### Selection of crystals of space group Pm-3m that contain oxygen by density

To find which of 11 crystals of space group Pm-3m that contain oxygen came to a density of 2.75 g/cm³, within 0.30 g/cm³, candidates were calculated singly in VASP 6.6.1 with r2SCAN. Below, the already known mean atomic mass is listed for every candidate.

```json
[
  {"candidate": "ZrHf3O8", "mean atomic mass (u)": 62.89},
  {"candidate": "CaCd3O4", "mean atomic mass (u)": 55.16},
  {"candidate": "Zn3CdO4", "mean atomic mass (u)": 46.57},
  {"candidate": "SnPb3O", "mean atomic mass (u)": 151.26},
  {"candidate": "Ca3GaO", "mean atomic mass (u)": 41.19},
  {"candidate": "Li8TeO3", "mean atomic mass (u)": 19.26},
  {"candidate": "VO", "mean atomic mass (u)": 33.47},
  {"candidate": "Ba3ZnO", "mean atomic mass (u)": 98.67},
  {"candidate": "Mg3SiO", "mean atomic mass (u)": 23.40},
  {"candidate": "Sr3SiO", "mean atomic mass (u)": 61.39},
  {"candidate": "Zn3SnO", "mean atomic mass (u)": 66.17}
]
```

The choice of candidates followed earlier results for crystals of space group Pm-3m that contain oxygen, in which a higher mean atomic mass mostly came with a higher density.

Sr3SiO was calculated first. Its density was 3.98 g/cm³.

Too high. The search moved to a lower mean atomic mass and chose Ca3GaO, at 41.19 u, which gave 3.12 g/cm³.

Taking a linear estimate through the two latest results, the target corresponded to a mean atomic mass of about 32.50 u. VO came nearest with 33.47 u and gave 5.63 g/cm³.

Contrary to the rule of thumb, VO gave a value further from the target. The mean atomic mass alone did not decide the outcome. Since the value exceeded the target, the next candidate was Li8TeO3, with a lower mean atomic mass of 19.26 u. Its result was 2.77 g/cm³.

The search ended here, since this was the crystal that had been sought.